**A search among sheets that contain sulfur for a prescribed minimum direct gap**

Among 10 sheets that contain sulfur, a crystal is sought whose minimum direct gap equals 1.9 eV to within 0.1 eV. Candidates are calculated one after the other with vdW-DF-C09 in SIESTA.

Values of the mean nearest-neighbour distance, known from earlier calculations, are tabulated below for all candidates.

| candidate | form | mean nearest-neighbour distance (Å) |
|---|---|---|
| WMoTe2S2 | single layer | 2.53 |
| GeS | single layer | 2.42 |
| InS | single layer | 2.54 |
| Sn3Se2S4 | single layer | 2.63 |
| YBi2SbS6 | 2 layers | 2.70 |
| ZrSeS | 3 layers | 2.60 |
| MoSeS | turned 180°, S over a hollow | 2.46 |
| GaS | 3 layers | 2.36 |
| ZrHf2S6 | single layer | 2.54 |
| HfSeS | single layer | 2.58 |

Within sheets that contain sulfur, earlier results show a smaller minimum direct gap mostly accompanying a larger mean nearest-neighbour distance, which guides the selection.

For ZrSeS, the first candidate, the calculated minimum direct gap is 1.0 eV. The result lies below the target. Moving to a smaller mean nearest-neighbour distance, the next candidate is GaS, at 2.36 Å, and it gives 1.9 eV. This identifies the crystal sought, after two runs.